# Picking one of the crystals that contain indium by its effective electron mass

Question: which of these 14 crystals that contain indium reaches an effective electron mass of 0.110 mₑ, within 0.010 mₑ? We answer it with PBE+D3(BJ) in GPAW, one candidate per run. Earlier calculations provide one more number per candidate, the band gap. See the table.

```
candidate      structure  band gap (eV)
Ga5In3TeSe7           Cm          0.480
In2Se2S               Cm          0.589
GaInTeSe             R3m          0.389
GaIn3Se3S             Cm          0.514
Ga3In9TeSe9S2       P31m          0.369
Ga6In2Se5S3         P3m1          0.778
InS                 C2/m          0.787
In6TeSe2S3            Cm          0.412
In4Se3S           Pmn2_1          0.475
InAgCl4             C2/m          1.800
Ga2In6Se5S3         P3m1          0.460
AlInO3               R32          2.488
LiInPI               R3m          0.629
Ga5InSe6              Cm          0.662
```

We use a trend from earlier results. In crystals that contain indium, a larger band gap usually comes with a larger effective electron mass. First we calculate Ga2In6Se5S3. Its effective electron mass is 0.095 mₑ. Too low. We move to a larger band gap and choose GaIn3Se3S, whose band gap is 0.514 eV. The result is 0.099 mₑ. The value is below the target. So the next crystal should have a larger band gap. In2Se2S has 0.589 eV, and it gives 0.298 mₑ. After three runs, no crystal was found. The results point to a band gap from 0.514 eV to 0.589 eV. None of the remaining candidates falls in this window. GaIn3Se3S came closest, at 0.099 mₑ.